Runs with r2SCAN (shifted to the RS-DDH gap) in VASP are to find the strain along [001] under uniaxial stress at which the median optical transition energy of Mg2PN3 (Cmc2_1) is 11.47 eV, within 0.01 eV. Only -0.75, 0, +0.75 and +1.5 % are available as settings.

First run at 0 %: 11.52 eV.
The value is above target. One run does not show which way to go, so +1.5 % is tried next, giving 11.43 eV.
The last two points, joined by a straight line, give about +0.83 %. Closest available is +0.75 %, giving 11.47 eV.
This is within tolerance, and the search ends after three runs.